Selecting among crystals that contain aluminium by density

Calculations with optB88-vdW in CP2K 2026.2 are run on one candidate at a time to find which of 11 crystals that contain aluminium has a density of 5.450 g/cm³, within 0.100 g/cm³.

Each candidate's mean atomic mass was already known, and these values are collected below.

```
candidate,mean atomic mass (u)
Al2Ge2Te5 (P-3m1),93
AlGaSe3 (Imma),67
Ti3AlB2 (P6_3/mmc),32
AlGaSbP (Pmm2),62
Ti3AlGe2 (P6_3/mmc),53
Al2NiRu (Heusler),53
AlN (wurtzite),20
AlP (zinc blende),29
Al3Ga3As4P2 (Cm),54
AlGa5SbAs5 (P3m1),73
Zr6AlSiC4 (P-6m2),54
```

The choice of candidates followed a trend seen in earlier results for crystals that contain aluminium, where a higher mean atomic mass mostly comes with a higher density.

A first calculation, for Al3Ga3As4P2, returns 3.956 g/cm³. Being below the target, this calls for a higher mean atomic mass. The next candidate is therefore AlGaSe3, whose mean atomic mass of 67 u leads to 4.891 g/cm³. According to a linear estimate based on the last two results, a mean atomic mass of about 75 u should meet the target. Of the remaining candidates, AlGa5SbAs5 lies closest at 73 u, and the calculation returns 4.808 g/cm³. The result for AlGa5SbAs5 moved away from the target, against the rule of thumb, which shows that the mean atomic mass is not all that matters. The search continues from here. Being below the target, this calls for a higher mean atomic mass. The next candidate is therefore Al2Ge2Te5, whose mean atomic mass of 93 u leads to 5.399 g/cm³. With this the search ended, since this crystal meets the target of 5.450 g/cm³, after four runs in total.